A search over biaxial strain in the (001) plane for a chosen in-plane stress of BAsO4 (I-4)

This search concerned the biaxial strain in the (001) plane needed for BAsO4 (I-4) to reach an in-plane stress of −2.33 GPa, within 0.20 GPa. The in-plane stress was calculated with PET-OMat-S, using UPET 0.3.1. Only the settings -3, -1.5, +1.5 and +3 % were available for the runs.

The first value obtained, at −1.5 %, was −1.00 GPa.

At this stage the result was too high. It is known that more stretching needs more tensile stress, so the search moved to −3 %. There the value was −2.42 GPa. That value was close enough to −2.33 GPa, and no further runs were made. In total the search took two runs.